Targeting a given maximum zone-centre phonon frequency without LO shift within crystals of space group P2/m

The search covers 11 crystals of space group P2/m, looking for a maximum zone-centre phonon frequency without LO shift of 621 cm⁻¹ with a tolerance of 50 cm⁻¹. Each candidate is calculated separately with PBEsol in VASP 6.6.1.

The following table collects the mean nearest-neighbour distance of each candidate from earlier calculations.

| candidate | mean nearest-neighbour distance (Å) |
|---|---|
| Y2ScGaN4 | 2.25 |
| NaMgHCl2 | 2.35 |
| TiTaMo2 | 2.69 |
| Al3Cu2Ag | 2.61 |
| NaMgHBr2 | 2.47 |
| LaScO3 | 2.18 |
| TiNb2Re | 2.69 |
| Nb3W | 2.78 |
| Mg4ZrSnO8 | 2.04 |
| NaMgHI2 | 2.64 |
| GaAlP2 | 2.30 |

Within crystals of space group P2/m, those with a larger mean nearest-neighbour distance have mostly shown a lower maximum zone-centre phonon frequency without LO shift in earlier results, and the selection follows this rule.

Calculation starts with GaAlP2, whose maximum zone-centre phonon frequency without LO shift comes out at 464 cm⁻¹. Since the result falls short of the target, the next choice is Y2ScGaN4, whose mean nearest-neighbour distance of 2.25 Å is smaller. It yields 616 cm⁻¹. This crystal meets the target of 621 cm⁻¹, so the search ends after two runs.